Calculations with LDA in GPAW were used to find the biaxial strain in the (0001) plane giving GaP (R-3m) an in-plane stress of 1.62 GPa, within 0.30 GPa. No runs were possible between or beyond the listed settings, which were -1.5, -0.75, +0.75 and +1.5 %.

The run at +1.5 % came first and gave 2.77 GPa. The result up to this point was too high, and more stretching needs more tensile stress. The search therefore went on with +0.75 %, which gave 1.43 GPa. The value lay within the tolerance, which ended the search. The runs, interpolated, placed an exact 1.62 GPa near +0.856 %.